Among 10 crystals that contain aluminium, one is sought whose formation energy lies within 0.090 eV/atom of −2.743 eV/atom. Each candidate is calculated in turn with PBEsol in VASP.

Values of mean nearest-neighbour distance from earlier calculations are given for all candidates in the table below.

```
candidate    structure  mean nearest-neighbour distance (Å)
ScAlGa2O6          R-3                               1.9233
Zr3Al3Cu2Rh      P-62m                               2.5900
YAlB2N4            R3m                               1.7022
Al3Ga3Sb5P          Cm                               2.5577
AlPO4           C222_1                               1.5677
Ti4Al3Cu        I4/mmm                               2.7664
AlPt3           I4/mcm                               2.6178
Sc2AlFeO6         C2/m                               1.8748
GaAlAs2           P3m1                               2.4530
Al7GaN8             Cm                               1.8940
```

Among crystals that contain aluminium, earlier calculations indicate that a larger mean nearest-neighbour distance usually goes with a higher formation energy, and the search is guided accordingly.

ScAlGa2O6 is calculated first, giving a formation energy of −2.591 eV/atom.

This is too high, so a crystal with a smaller mean nearest-neighbour distance is taken next: Al7GaN8, with 1.8940 Å. It gives −1.406 eV/atom.

Against the rule of thumb, Al7GaN8 lies further from the target than before. The mean nearest-neighbour distance evidently does not decide the matter alone, and the search goes on. Since the value lies above the target, AlPO4 is chosen for its smaller mean nearest-neighbour distance of 1.5677 Å. Its result is −2.728 eV/atom.

The result matches the target of −2.743 eV/atom, so this crystal is the one looked for, found after three runs.